Target: an effective electron mass of 0.126 mₑ ± 0.010 mₑ, sought among 10 crystals of four elements. Each candidate is a separate PBE calculation in Quantum ESPRESSO 7.5.

The table below lists the band gap of each candidate, taken from earlier calculations.

| candidate | band gap (eV) |
|---|---|
| Ca6Sb2AsN (Fm-3m) | 0.634 |
| Y6ScInN8 (P2/m) | 0.527 |
| ScGaBi2O6 (R3) | 3.046 |
| TaNbAg2O6 (P4/m) | 1.362 |
| SrCa2Zr3O9 (P4/mmm) | 3.300 |
| KNa2SbI6 (P4/m) | 0.296 |
| CsPbBrCl2 (P4/mmm) | 1.875 |
| CaSc2HfO6 (P4/mmm) | 1.744 |
| BaSc2HfO6 (R32) | 2.853 |
| LaTaSn2O6 (C2/m) | 1.670 |

Earlier results for crystals of four elements show that those with a larger band gap mostly have a larger effective electron mass, and this guided the choice of candidates.

The first candidate is LaTaSn2O6, with an effective electron mass of 0.412 mₑ.

Too high. Moving to a smaller band gap, the search takes KNa2SbI6, at 0.296 eV, which returns 0.130 mₑ.

As this is close enough to the target of 0.126 mₑ, no further crystals were examined.